Using r2SCAN in VASP, the mean nearest-neighbour distance of HfNb2N3 (P-3m1) is calculated at several values of the pressure until it comes to 2.2032 Å, within 0.0008 Å. Possible runs are restricted to the settings 0, 2.5, 5 and 7.5 GPa.

The first run, at 0 GPa, gives 2.2137 Å.

So far the result is too high. From physics we know that pressure usually brings the atoms closer together. Following that, the next run is at 2.5 GPa, which gives 2.2083 Å.

A straight line through the last two runs reaches the target at about 4.9 GPa. The nearest available setting is 5 GPa, which gives 2.2030 Å.

Since this lies within the tolerance, the setting is accepted and the search ends.